The biaxial strain in the (001) plane at which the density of states near the Fermi level of Zr2Rh (I4/mcm) equals 1.13 states/eV per atom within 0.01 states/eV per atom is sought. Calculations are carried out with r2SCAN in the unnamed plane-wave code. Calculations can be performed only at -2.25, -1.5, -0.75 and 0 %.

Starting at 0 %, the first result is 1.29 states/eV per atom.
With the first run made at a limit of the range and its value too high, settings on only one side are left for consideration. −0.75 % is selected next. The result is 1.23 states/eV per atom.
A straight line through the last two runs reaches the target at about −2.00 %. The nearest available setting, −2.25 %, is used next and gives 1.13 states/eV per atom.
This result is accepted as within the tolerance, and the search is concluded.